**Biaxial strain in the (0001) plane and the density of GdYP2 (R-3m)**

For GdYP2 (R-3m), the biaxial strain in the (0001) plane is sought that gives a density of 5.77 g/cm³ to within 0.02 g/cm³. Each setting is evaluated with PBEsol in VASP 6.6.1. Runs can be carried out at -2.4, -1.2, 0, +1.2 and +2.4 %, and at no other settings.

For the first run, at 0 %, the value obtained is 5.74 g/cm³. Given that stretching a crystal usually lowers its density, and that the present value is too low, the setting -1.2 % follows. Its result is 5.82 g/cm³. The target 5.77 g/cm³ falls between the results for -1.2 % and 0 %, which are adjacent settings. Both miss the tolerance. Closest: 0 %, at 5.74 g/cm³. A straight line between the two results crosses the target near -0.4 %.